## Exercise: choosing among crystals that contain indium by minimum direct gap

Problem: 12 crystals that contain indium are candidates for a minimum direct gap of 1.46 eV, within 0.10 eV. We calculate them one by one with HSEsol in VASP 6.6.1. The geometries come from an earlier relaxation with another method, r2SCAN.

The candidates, with their known mean atomic mass:

| candidate | structure | mean atomic mass (u) |
|---|---|---|
| AgInTe2 | P-4m2 | 119 |
| Sc2Al3InCd3O12 | Cm | 39 |
| InBP2 | P-4m2 | 47 |
| AlIn2P3 | P3m1 | 58 |
| AlIn2Sb3 | P3m1 | 104 |
| InCuSeS | Cc | 72 |
| Al2GaInN4 | Pm | 37 |
| Mg2VInO6 | Cc | 31 |
| GaIn5SbAs5 | P3m1 | 95 |
| AlInAsP | P3m1 | 62 |
| AlIn2As3 | P3m1 | 80 |
| AlIn2Sb2As | I-4m2 | 96 |

Earlier results for crystals that contain indium show mean atomic mass and minimum direct gap mostly moving in opposite directions: a higher mean atomic mass, a smaller minimum direct gap. The next candidate is chosen accordingly.

First, AlIn2Sb2As. Its minimum direct gap comes out as 0.65 eV. The result is below the target, so we move to a lower mean atomic mass and take InCuSeS, at 72 u. Result: 0.94 eV. This is too low, so a crystal with a lower mean atomic mass comes next: AlIn2P3, with a mean atomic mass of 58 u. It gives 1.93 eV. By a straight line through the last two points, the target needs a mean atomic mass near 65 u. AlInAsP, with 62 u, is closest among the rest and yields 1.40 eV. This crystal meets the tolerance and ends the search.